At which biaxial strain in the (010) plane does the density of WAs2 (C2/m) reach 10.786 g/cm³, within 0.020 g/cm³? You answer this with PET-OMat-S calculations in UPET. You can run the calculation only at -1.2, 0, +1.2 and +2.4 %.

The search begins at 0 %, which gives 10.641 g/cm³. The current value is too low. From physics we know that stretching a crystal usually lowers its density, so -1.2 % is the sensible next choice. It yields 10.772 g/cm³. With this result the search is complete.